# Screening crystals that contain tantalum by density of states near the Fermi level

Target: a density of states near the Fermi level of 1.172 states/eV per atom, within 0.030 states/eV per atom. Candidates: 12 crystals that contain tantalum. Method: r2SCAN in VASP 6.6.1, one calculation per candidate.

From previous calculations, the mean nearest-neighbour distance of every candidate is known. The table lists them.

```
candidate	mean nearest-neighbour distance (Å)
TaCu (P4/nmm)	2.63
Ta3NbC4 (C2/m)	2.23
ZrTaMo2Si4 (Pmm2)	2.54
TaMoCN (R-3m)	2.17
TaNi3 (Pmmn)	2.50
Ti2TaN3 (R32)	2.17
HfTaMo2 (P4/mmm)	2.81
ZrTaInC (P-6m2)	2.44
Ta3Si4Ge2 (C2)	2.58
Zr2TaNbSi4 (P2/m)	2.61
Ta7Nb (Im-3m)	2.87
TaSbSe5 (I4mm)	2.49
```

Earlier results for crystals that contain tantalum show that those with a larger mean nearest-neighbour distance mostly have a higher density of states near the Fermi level, which helps guide the choice.

For the first candidate, Ta3Si4Ge2, the calculated density of states near the Fermi level is 0.341 states/eV per atom. Since the value falls short, we turn to Ta7Nb, with a larger mean nearest-neighbour distance of 2.87 Å. The result is 1.320 states/eV per atom. A straight line through the last two results puts the target at a mean nearest-neighbour distance of about 2.83 Å. Of the crystals left, HfTaMo2 comes nearest, at 2.81 Å, and gives 1.174 states/eV per atom. That matches 1.172 states/eV per atom closely enough, so this crystal is the one.